## Identification of a crystal of prescribed effective hole mass among crystals of three elements

Among 10 crystals of three elements, a crystal with an effective hole mass of 0.283 mₑ (tolerance 0.050 mₑ) is sought. Candidates are calculated one after the other with r2SCAN using VASP 6.6.1. The crystal structures were relaxed beforehand with PBEsol. The minimum direct gap of each candidate is known from earlier calculations and is listed in the following table.

<table>
<tr><th>candidate</th><th>minimum direct gap (eV)</th></tr>
<tr><td>TiSiC2 (R3m)</td><td>1.66</td></tr>
<tr><td>LiIn5Te8 (C2)</td><td>0.86</td></tr>
<tr><td>ZnSiN2 (P3m1)</td><td>1.13</td></tr>
<tr><td>Si3Ge3N8 (Cc)</td><td>4.01</td></tr>
<tr><td>Ga3In2P5 (R3m)</td><td>1.23</td></tr>
<tr><td>Si3GeSn2 (Imm2)</td><td>0.36</td></tr>
<tr><td>ZrHf3O8 (P2/m)</td><td>4.33</td></tr>
<tr><td>In3BN4 (P3m1)</td><td>0.44</td></tr>
<tr><td>HgPdP4 (Pc)</td><td>0.74</td></tr>
<tr><td>Al3AsP2 (Cc)</td><td>2.03</td></tr>
</table>

For crystals of three elements, a larger effective hole mass has mostly been found together with a larger minimum direct gap in earlier results, and candidates are chosen on this basis.

The first candidate is TiSiC2, and its effective hole mass comes out as 1.368 mₑ. Since the result is too high, a smaller minimum direct gap is required. The candidate Si3GeSn2 (0.36 eV) gives 0.128 mₑ. By a straight line through the last two points, the target lies near a minimum direct gap of 0.52 eV. In3BN4, with 0.44 eV, comes closest and gives 0.192 mₑ. Too low a value calls for a larger minimum direct gap, and LiIn5Te8, with 0.86 eV, is calculated next, yielding 0.290 mₑ. The search is ended here, since this crystal is the one sought. It was found after four runs.